In this section I look among 10 crystals that contain calcium for one whose density is 5.3 g/cm³, to within 0.2 g/cm³. Each candidate was calculated in turn with PBEsol, using CP2K 2026.2.

The following table shows the mean atomic mass for each candidate, known in advance.

| candidate | mean atomic mass (u) |
|---|---|
| CaLaSn6 (P4/mmm) | 111.41 |
| Ca6AsPCl6 (P4/mmm) | 39.93 |
| Ca2GeO4 (P-3m1) | 30.97 |
| CaCl2 (fluorite) | 36.99 |
| CaMnC2O6 (R-3) | 21.50 |
| CsCaF3 (cubic perovskite) | 46.00 |
| CaIr2As2 (I4/mmm) | 114.87 |
| Ca3Ag3AsP2 (P-62m) | 64.52 |
| BaSrCa2Nb2O9 (P-3m1) | 42.33 |
| Ca6SiBiN2 (Fm-3m) | 50.55 |

My choice is guided by earlier results for crystals that contain calcium, in which those with a higher mean atomic mass mostly also show a higher density.

I began with CsCaF3, for which the density comes out as 4.1 g/cm³.

The result is below the target. Moving to a higher mean atomic mass, I took Ca3Ag3AsP2, at 64.52 u, which gives 5.4 g/cm³.

This crystal is the one sought, and two runs were enough to find it.